Finding the biaxial strain in its plane that gives SnSe2 (single layer) a chosen maximum zone-centre phonon frequency without LO shift

We want to know at which biaxial strain in its plane the maximum zone-centre phonon frequency without LO shift of SnSe2 (single layer) reaches 244 cm⁻¹, within 1 cm⁻¹. We answer this with PBE calculations in GPAW. Runs are available at -1.2, 0, +1.2 and +2.4 % and at no other settings.

The first run, at -1.2 %, gives 255 cm⁻¹.

With the first run at a limit of the range and its value too high, the remaining choices all lie on one side. The run at +1.2 % yields 244 cm⁻¹.

That is within the tolerance, and the search stops here, after two runs in total.